I want to know at what share of Ge replaced by C the mean nearest-neighbour distance of Si2GeSn (P31m) comes to 2.02 Å, within 0.02 Å, and I determine this from PBEsol calculations run in the unnamed plane-wave code. Runs are available only at 0, 33.3, 66.7 and 100 %.

My first setting was 33.3 %, which gives 2.25 Å. Too high. A single run gives no direction, so I added a run at 100 % and got 2.01 Å. That is within tolerance, so I stopped there.